# The transverse speed of sound across crystals that contain chlorine: a search for a set value

The aim is to identify, among 12 crystals that contain chlorine, a crystal whose transverse speed of sound is 2.412 km/s within 0.050 km/s. Candidates are calculated sequentially with PBE, using VASP 6.6.1. The table below lists the volume per atom of each candidate, taken from earlier calculations.

| candidate | volume per atom (Å³) |
|---|---|
| RbCl (CsCl type) | 32.001 |
| Ni3P2Cl2 (C2/m) | 15.349 |
| CaCl2 (Pnnm) | 29.105 |
| KCdCl3 (cubic perovskite) | 29.049 |
| Na4ClF3 (Pm-3m) | 16.081 |
| Cs3Br2Cl (P-6m2) | 48.241 |
| ZnPbCl6 (R-3) | 25.819 |
| GaCuPCl (R3m) | 21.003 |
| Sr4H4BrCl3 (I4mm) | 20.572 |
| BaSr3Cl4F4 (I4mm) | 21.375 |
| NaAgCl2 (R-3m) | 22.585 |
| RbKSr2Cl6 (Cmmm) | 34.587 |

The selection relies on a trend seen in earlier results for crystals that contain chlorine: a larger volume per atom mostly accompanies a lower transverse speed of sound. RbCl is calculated first. Its transverse speed of sound is 1.649 km/s. Since the value falls short of the target, the search moves to a smaller volume per atom and takes Sr4H4BrCl3 (20.572 Å³). Its result is 2.384 km/s. With this result the target of 2.412 km/s is met within the tolerance, and the search among the crystals ends here.